## Which of the crystals of three elements has the wanted shear modulus

The goal is to find which of 16 crystals of three elements has a shear modulus of 82 GPa, within 6 GPa. The shear modulus is calculated with PET-MAD-S 1.6 in UPET 0.3.1, one candidate at a time. The table below lists the mean nearest-neighbour distance of each candidate. These values come from earlier calculations.

```
candidate         structure  mean nearest-neighbour distance (Å)
Mg6Te5Se               Cmmm                                2.872
GaAlSb2                 R3m                                2.666
YFe2Si2              I4/mmm                                2.408
ZrHf2N4              spinel                                2.113
SrPdP              P6_3/mmc                                2.686
Ta2Nb3C5              P-6m2                                2.268
Zr3TiN2                  Pm                                2.196
VRuGe                 P-6m2                                2.531
BaSnO3     cubic perovskite                                2.236
KNa3Au8                P3m1                                2.935
LiY6In                P-6m2                                3.387
TaNb7N8                Fmm2                                2.227
W5Si7Ge3               Fmm2                                2.600
Ti3Nb2Al3          P6_3/mcm                                2.672
Pb2SbBr              P4/mmm                                3.156
AlGa2N3                Immm                                2.056
```

We use a trend to guide the search. For crystals of three elements, earlier results link a larger mean nearest-neighbour distance to a lower shear modulus in most cases. First, YFe2Si2 is calculated. The result is 74 GPa. The last result is below the target. So I looked for a smaller mean nearest-neighbour distance. BaSnO3 has a mean nearest-neighbour distance of 2.236 Å and gives 104 GPa. The last two results define a straight line. On this line, the target lies at a mean nearest-neighbour distance of about 2.362 Å. The next candidate is Ta2Nb3C5, with 2.268 Å. It gives 79 GPa. This crystal meets the target. No further candidates need to be checked.